Strain along a shortest lattice vector under uniaxial stress needed for a target minimum direct gap in InS (single layer)

Target: minimum direct gap of InS (single layer) at 1.855 eV ± 0.020 eV. Variable: strain along a shortest lattice vector under uniaxial stress. Method PBEsol, program VASP. Runs are available only at -2.4, -1.2, 0, +1.2 and +2.4 %.

At 0 %: 2.007 eV. High by more than the tolerance. Second point at -1.2 %: 2.081 eV.

A line through the last two results gives about +2.5 %. Nearest setting is +2.4 %, result 1.849 eV. This is within the tolerance around the target of 1.855 eV, so the search ends here after three runs.